**Finding the biaxial strain in the (100) plane that gives TiSi2O6 (C2) a target density**

The question is at which biaxial strain in the (100) plane the density of TiSi2O6 (C2) reaches 2.464 g/cm³, within 0.006 g/cm³. I answered it with PBEsol calculations in VASP 6.6.1. The settings available are -1, 0, +1 and +2 %. No other values can be run.

I started at +2 %, which gives 2.419 g/cm³.
At this point the result is too low. The physics helps here: stretching a crystal usually lowers its density. So +1 % is the sensible next step, and it returns 2.461 g/cm³.
That meets the target within the tolerance, and the search ends here.